### Which biaxial strain in the (0001) plane gives In6WO12 (R-3) the in-plane stress I wanted

The question is at which biaxial strain in the (0001) plane the in-plane stress of In6WO12 (R-3) reaches -3.95 GPa, within 0.40 GPa. I answered it with PBEsol calculations in VASP. My runs are limited to -1.5, -0.75, +0.75 and +1.5 %, with nothing in between.

My first run was at +0.75 %, which gives 1.83 GPa. The current value is too high. I went to -0.75 % because more stretching needs more tensile stress, and that run returned -1.95 GPa. A straight line through the last two runs reaches the target at about -1.54 %. The nearest setting I can use is -1.5 %, which gives -4.03 GPa. That is within the tolerance, so I stopped there.